The goal is a lattice parameter a of 4.4952 Å for WMo2 (CdI2 type), within 0.0010 Å. We change the share of W replaced by Zr and calculate the lattice parameter a with EAM, using LAMMPS. You can run the calculation at 0, 11.11, 16.67 and 25 %, but at no other setting.

First we calculate at 11.11 %. This gives 4.4824 Å. This is too low. One run does not show which way to go. So we make a second run at 16.67 %. It gives 4.4886 Å. From the last two runs, a straight line points to about 22.6 %. We use 25 %, the nearest available setting. The result is 4.4958 Å. That meets the target of 4.4952 Å. No more runs are needed.